Which of 12 crystals of space group R3m has a transverse speed of sound of 3.17 km/s, to within 0.09 km/s? Candidates are calculated one after another with LDA in the unnamed plane-wave code.

Previous calculations give the following values of the volume per atom for the candidates.

<table>
<tr><th>candidate</th><th>volume per atom (Å³)</th></tr>
<tr><td>AlGa4In3P8</td><td>21.53</td></tr>
<tr><td>Zn2Cd2Te3Se</td><td>28.55</td></tr>
<tr><td>Si7Ge7SnC</td><td>19.95</td></tr>
<tr><td>Ga2AsP</td><td>20.75</td></tr>
<tr><td>Sc3GaInN5</td><td>10.78</td></tr>
<tr><td>Al2AsP</td><td>21.14</td></tr>
<tr><td>SnTe</td><td>30.30</td></tr>
<tr><td>Ga3InSbP3</td><td>22.71</td></tr>
<tr><td>ScInCdO4</td><td>13.20</td></tr>
<tr><td>GaIn3SbP3</td><td>25.35</td></tr>
<tr><td>GeTe</td><td>25.53</td></tr>
<tr><td>Si7GeSnC7</td><td>11.86</td></tr>
</table>

For crystals of space group R3m, previous results show a tendency for the transverse speed of sound to be lower where the volume per atom is larger. This is used to guide the search.

The first candidate is Si7GeSnC7, whose transverse speed of sound comes out as 5.47 km/s. That is too high, so the next candidate has a larger volume per atom: GeTe, at 25.53 Å³. It gives 2.34 km/s. Linear estimation from the two latest results points to a volume per atom near 21.91 Å³. The remaining candidate closest to this is AlGa4In3P8 (21.53 Å³), for which the result is 3.18 km/s. After three runs, AlGa4In3P8 is found to meet the 3.17 km/s target, with a calculated value of 3.18 km/s.